At which strain along [0001] under uniaxial stress does the Fermi velocity of LaI (NiAs type) reach 3.743 ×10⁵ m/s, within 0.010 ×10⁵ m/s? We answer this with LDA calculations in FLEUR. The crystal structures were relaxed beforehand with PBEsol. We can only run the calculation at -2.4, -1.2, 0, +1.2 and +2.4 %. No other settings are available.

The first setting is +2.4 %. It gives 3.620 ×10⁵ m/s.

The first run used the setting at one end of the range, and its result was too low. Only settings on one side remain. The next run uses 0 % and gives 3.775 ×10⁵ m/s.

The target lies between the results at 0 % and +2.4 %. So we try +1.2 %, which lies between them. It gives 3.706 ×10⁵ m/s.

We end with the pair 0 % and +1.2 %. They are neighbours, and their results lie on either side of 3.743 ×10⁵ m/s. Neither is within the tolerance. The closer one is 0 %, at 3.775 ×10⁵ m/s. Along a straight line between the two results, the target would be reached at about +0.6 %.